Sought here is the pressure that gives HfPt6Si6 (P6/mmm) a volume per atom of 15.340 Å³ within 0.040 Å³. The values come from PET-OMat-S in UPET 0.3.1. Runs are possible only at 0, 2.5, 5 and 10 GPa.

First run: 0 GPa, giving 15.750 Å³. Next is 2.5 GPa, chosen because pressure lowers the volume per atom and the value so far is too high. It gives 15.541 Å³. Drawing a straight line through the last two points puts the target near 4.9 GPa, so 5 GPa comes next and gives 15.353 Å³. This falls within the tolerance, so the search for 15.340 Å³ ends with three runs.